The goal is the biaxial strain in the (001) plane at which AlGa3P4 (P-43m) has an in-plane stress of -1.974 GPa, to within 0.400 GPa. Runs use PBEsol in VASP. Runs are restricted to -3, -1.5, +1.5 and +3 %, and no other settings can be requested.

The first run, at -3 %, gives -4.533 GPa.

More stretching needs more tensile stress. With the value so far too low, the search continues at -1.5 %, which yields -2.164 GPa. The result lies within the tolerance, and the search ends after two runs.